## Finding a crystal with the wanted change in volume per atom among point defects in crystals that contain sulfur

We have 8 point defects in crystals that contain sulfur and want the one whose change in volume per atom is 1.56 %, give or take 0.10 %. Using PBE+D3(BJ) in VASP, we compute the change in volume per atom candidate by candidate. For reference, these are the distances to the site's neighbours of the candidates from earlier calculations.

| candidate | crystal structure | defect | mean distance to neighbours (Å) |
|---|---|---|---|
| TiSnTe2S2 | P3m1 | Bi-doped, cell of 24 atoms | 2.677 |
| ZrTiS4 | P-3m1 | 6.25% As, +1% biaxial strain in the (0001) plane | 2.588 |
| Pd3P2S8 | P-3m1 | 16.7% In | 2.779 |
| Sn2SeS3 | P3m1 | V-doped, cell of 36 atoms | 2.403 |
| TiSeS | P3m1 | Cl-doped, cell of 27 atoms | 2.533 |
| Re2SeS3 | Pm | Cl-doped, cell of 24 atoms | 2.782 |
| WS2 | R3m | Cl-doped, cell of 48 atoms | 2.507 |
| Mo4Te2SeS5 | P3m1 | 25% Bi | 2.710 |

Earlier results give a guide for point defects in crystals that contain sulfur: when the distance to the site's neighbours is larger, the change in volume per atom is mostly larger as well.

The first candidate, Cl-doped TiSeS, comes out at 0.13 %. Too low, so we move to a larger distance to the site's neighbours and try ZrTiS4 with 6.25% As (2.588 Å), which gives -0.97 %. The result for ZrTiS4 with 6.25% As moved away from the target, against the rule of thumb, so the distance to the site's neighbours is not all that counts. We carry on with the search. Since the result is below the target, we pick Mo4Te2SeS5 with 25% Bi, with a larger distance to the site's neighbours of 2.710 Å. Result: 8.39 %. Above the target, so we choose Bi-doped TiSnTe2S2, whose distance to the site's neighbours of 2.677 Å is smaller, and obtain 1.55 %. Bi-doped TiSnTe2S2 meets the target with 1.55 %, after four runs in total.